Using MEAM in LAMMPS, I looked for the biaxial strain in the (001) plane that brings the maximum zone-centre phonon frequency without LO shift of Li2Mg (cubic Laves) to 414.94 cm⁻¹, to within 0.60 cm⁻¹. I should say that runs are possible at -1, 0, +1 and +2 % and at nothing in between.

I started at +1 %, which gave 411.28 cm⁻¹. That is too low, and from one run alone it isn't clear which way to go, so the second run was at −1 %. It gave 419.00 cm⁻¹. Drawing a straight line through the last two results puts the target at roughly +0.1 %. The closest setting I could use was 0 %, and it gave 415.16 cm⁻¹. This result is close enough to 414.94 cm⁻¹, so no further runs are needed. The search took three runs in total.